To identify which of 9 films that contain lithium has an ionisation energy of 7.681 eV within 0.200 eV, we compute the ionisation energy of individual candidates sequentially with r2SCAN+D3(BJ) in the unnamed code.

For each candidate, the band gap has been determined in earlier calculations. These values are collected below.

```
candidate       crystal structure    film  band gap (eV)
Li2SnF6(10-10)              P-31m   8.7 Å          6.543
LiCuS(11-20)             P6_3/mmc   3.9 Å          2.690
LiNbO3(10-11)                 R-3   8.7 Å          4.099
LiZnP(110)           half-Heusler   6.1 Å          0.967
LiSbO3(11-20)                 R-3  10.4 Å          2.826
Li5NCl2(11-20)               R-3m   9.0 Å          2.042
Li2VO2F(110)                 C2/m   7.9 Å          0.645
Li9Bi2Sb(001)                Immm   7.0 Å          0.806
LiTaO3(11-20)                 R3c   7.7 Å          3.591
```

For films that contain lithium, prior data suggest that the band gap and the ionisation energy rise together: a larger band gap mostly coincides with a higher ionisation energy. This relation is used to guide the search.

The first candidate is Li2VO2F(110), with a calculated ionisation energy of 3.195 eV.

The value lies below the target. The next candidate, LiNbO3(10-11), has a larger band gap of 4.099 eV and gives 7.623 eV.

This crystal is therefore the one sought, and the search ends after two runs.